**Finding the biaxial strain in the (001) plane that sets the strain normal to the plane of Si4Ge3SnC2 (Cm)**

This search looks for the biaxial strain in the (001) plane at which the strain normal to the plane of Si4Ge3SnC2 (Cm) comes to -1.7 %, within 0.2 %. Each run uses GFN1-xTB in tblite. Only the values -2, -1, +1 and +2 % can be sampled in the calculations.

The search begins at +1 %, which gives -0.9 %.

The last value was too high. It is known that a crystal that is stretched in a plane usually gets thinner across it. This points to +2 % as the next setting. The run gave -1.8 %.

The value is within the tolerance. No further runs are needed. The search took two runs.

The runs, interpolated, place an exact -1.7 % at about +1.89 %.